At which biaxial strain in the (0001) plane does the volume per atom of ScGa2InO6 (R3) reach 11.55 Å³, within 0.02 Å³? We answer this with PBE calculations in SIESTA. We can only run the calculations at -1.5, -0.75, 0, +0.75 and +1.5 %.

A first calculation at 0 % returns 11.45 Å³. So far the result is too low. We know that stretching a crystal usually gives it more volume. This points to +1.5 %, which gives 11.66 Å³. A straight line through the last two runs reaches the target near +0.71 %. The closest available setting is +0.75 %, which gives 11.56 Å³. That is close enough to 11.55 Å³. The search stops after three runs.